The goal is to find, among 8 crystals of space group Pmn2_1 that contain selenium, one with a density of 7.389 g/cm³ to within 0.200 g/cm³. We compute the density candidate by candidate, using rev-vdW-DF2 in VASP 6.6.1.

Each candidate comes with a known mean atomic mass:

| candidate | mean atomic mass (u) |
|---|---|
| MnGeSeS | 59.65 |
| MoSeO6 | 33.86 |
| PtWSe4 | 115.80 |
| W2TeSe3 | 122.03 |
| CaSe4S | 64.67 |
| WSnSe4 | 103.07 |
| Pb2TeSe | 155.24 |
| W2Se3S | 106.11 |

So for crystals of space group Pmn2_1 that contain selenium, earlier results say the mean atomic mass and the density mostly rise together. A higher mean atomic mass tends to mean a higher density, and we pick on that basis.

We start with W2Se3S, whose density comes out as 8.813 g/cm³. That is too high, so a crystal with a lower mean atomic mass comes next: CaSe4S, with a mean atomic mass of 64.67 u. It gives 3.233 g/cm³. From a straight line through the last two results, we'd want a mean atomic mass around 95.53 u. That points to WSnSe4 (103.07 u), with a result of 6.968 g/cm³. So this is where the search ends up after three runs. From the results so far and the rule we used to steer it, the crystal we want should have a mean atomic mass between 103.07 u and 106.11 u, with 7.389 g/cm³ as the goal. None of the candidates we haven't tried yet falls inside that range. The closest result was for WSnSe4, at 6.968 g/cm³.